A search over biaxial strain in the (001) plane for the wanted basal-plane Drude plasma energy of TiCd (P4/nmm)

Here is the question. At which biaxial strain in the (001) plane does the basal-plane Drude plasma energy of TiCd (P4/nmm) reach 4.15 eV, within 0.03 eV? We answer it with PBEsol calculations in VASP 6.6.1. The catch is that runs exist for 0, +1, +2 and +3 % and for nothing in between.

The first run is at 0 %. It gives 4.49 eV. With the extreme setting yielding an excessive value in the first run, the remaining candidates all lie on a single side. The subsequent calculation at +1 % returns 4.37 eV. Use the last two points for a linear estimate. That gives about +2.8 %. The available setting nearest to it is +3 %, with 3.96 eV. The last two runs define a straight line. That line reaches the target around +2.1 %. So we go to +2 %, which gives 4.14 eV. This is close enough to 4.15 eV. We are done, after four runs.

The table below lists every run described so far. They appear in the order in which they were done.

```
strain (%)  basal-plane Drude plasma energy (eV)
0                                           4.49
1                                           4.37
3                                           3.96
2                                           4.14
```